# Finding the share of As replaced by N that gives GaAs (zinc blende) a chosen mean nearest-neighbour distance

The question here is at which share of As replaced by N the mean nearest-neighbour distance of GaAs (zinc blende) reaches 2.0495 Å, within 0.0300 Å. I answered it with PBEsol calculations in VASP. The set of possible settings is 0, 25, 50, 75 and 100 %, and no others can be run.

I started at 50 %. This gives 2.1334 Å. The first result is too high. It is not yet clear which way to go. To find out, a run at 25 % follows. It gives 2.1989 Å. The last two runs define a straight line. This line reaches the target at roughly 82 %. The run at the nearest setting, 75 %, gives 2.0531 Å. The target of 2.0495 Å is met within the tolerance. The search took three runs.